Task: find the strain along [1-100] under uniaxial stress at which Ga3InS4 (P3m1) has a uniaxial stress of 1.20 GPa, give or take 0.30 GPa. Each run uses PBE+D3(BJ) in GPAW. The available settings are -3, -1.5, +1.5 and +3 %. No others can be run.

The first run is at +3 %. It gives 2.56 GPa. The current value is too high. It is known that more stretching needs more tensile stress. This points towards −1.5 %, which gives −1.36 GPa. A straight line through the last two runs reaches the target at about +1.4 %. The nearest setting available is +1.5 %. It gives 1.32 GPa. The target is met, so the search finishes.

The table below lists every run described above, in the order in which they were made.

| strain (%) | uniaxial stress (GPa) |
|---|---|
| 3 | 2.56 |
| −1.5 | −1.36 |
| 1.5 | 1.32 |